## Search for the share of Y replaced by Hf that gives YB2 (P6/mmm) the wanted heat capacity at 300 K

Here the question is at what share of Y replaced by Hf the heat capacity at 300 K of YB2 (P6/mmm) comes to 16.89 J/(K·mol of atoms) within 0.07 J/(K·mol of atoms), and it is answered by PET-OMAD-S calculations run in UPET. At 0, 33.3, 66.7 and 100 %, and at no other setting, runs could be performed.

At 0 %, the initial value is 18.18 J/(K·mol of atoms). At the outermost setting the value already exceeded the target, which leaves settings on one side only. Of these, 66.7 % is run next, with a result of 17.11 J/(K·mol of atoms). Moving in the same direction but further, to 100 %, yields 16.86 J/(K·mol of atoms). With this value inside the tolerance, the search is complete.